This search runs through 14 crystals that contain vanadium one by one. It stops at a formation energy of -0.9392 eV/atom, within 0.1000 eV/atom. All calculations use PBE in SIESTA. The table lists the mean nearest-neighbour distance for each candidate. The values come from earlier calculations.

```
candidate        mean nearest-neighbour distance (Å)
TaVC2 (P-6m2)                                 2.1415
VSi2 (P6_422)                                 2.4966
NbVO4 (Pbcn)                                  1.9785
TaVCN (P4/mmm)                                2.1457
VRuN2 (P-6m2)                                 2.0791
V3Sn (Pm-3n)                                  2.5615
TaNbV3Mn (R3m)                                2.6124
TiTa2VO8 (Imm2)                               1.9903
Ti4V2CN (P-3m1)                               2.2796
V3NiSi4 (R3)                                  2.4038
V3Al (Pm-3n)                                  2.4807
NbV (CsCl type)                               2.7480
ZrVCl6 (Fm-3m)                                2.4486
Ta3VSe10 (Cm)                                 2.4156
```

For crystals that contain vanadium, mean nearest-neighbour distance and formation energy tend to rise together. Earlier results show a larger mean nearest-neighbour distance mostly paired with a higher formation energy. This steers the choice. The first candidate is Ti4V2CN. Its formation energy comes out at -0.6347 eV/atom. The result exceeds the target. So the search moves to a smaller mean nearest-neighbour distance, picking TaVCN (2.1457 Å). The result is -0.8735 eV/atom. This crystal fits the requirement. No further candidates are needed.